# The share of Ga replaced by Al at which GaIn2P3 (Cm) reaches a target band gap

To find where the band gap of GaIn2P3 (Cm) equals 1.22 eV within 0.02 eV, we vary the share of Ga replaced by Al and calculate each setting with PBEsol in Quantum ESPRESSO. We compute this quantity only at 0, 25, 50, 75 and 100 %.

A first calculation at 0 % gives 0.72 eV. The search starts at one end of the range, where the value turns out too low. The remaining settings all lie on one side, and the run with 25 % returns 0.82 eV. The last step goes the right way but not far enough, so we continue to 75 %, which gives 1.05 eV. This moves toward the target without reaching it. A further step to 100 % gives 1.21 eV. With this value inside the tolerance around the target of 1.22 eV, the search concludes.